A screen of crystals of two elements by mean nearest-neighbour distance

The question here is which of 14 crystals of two elements reaches a mean nearest-neighbour distance of 1.9328 Å, within 0.0300 Å. Candidates are calculated one after the other with LDA, using VASP. The search uses the mean atomic mass of each candidate, already known and given in this table.

```
candidate  structure  mean atomic mass (u)
AuPd            R-3m                 151.7
CrSb       NiAs type                  86.9
VRe        CsCl type                 118.6
PtRu3          P-6m2                 124.6
SiGe            P2_1                  50.4
Zr3N4          Fd-3m                  47.1
MgS        rock salt                  28.2
MgTe        P6_3/mmc                  76.0
Sc4C3           R-3m                  30.8
HfTe2          Fd-3m                 144.6
ZrTe       NiAs type                 109.4
NbV        CsCl type                  71.9
Na2O           Pn-3m                  20.7
MgH2            Pa-3                   8.8
```

Among crystals of two elements, earlier results suggest that a higher mean atomic mass mostly goes with a larger mean nearest-neighbour distance. The search uses this to choose the next candidate.

1. The search starts with MgS, whose mean nearest-neighbour distance turns out to be 2.5663 Å.
2. Too high, so the next choice is MgH2, whose mean atomic mass is lower (8.8 u). The result is 1.9359 Å.

This crystal fits the search, and no further candidates are needed.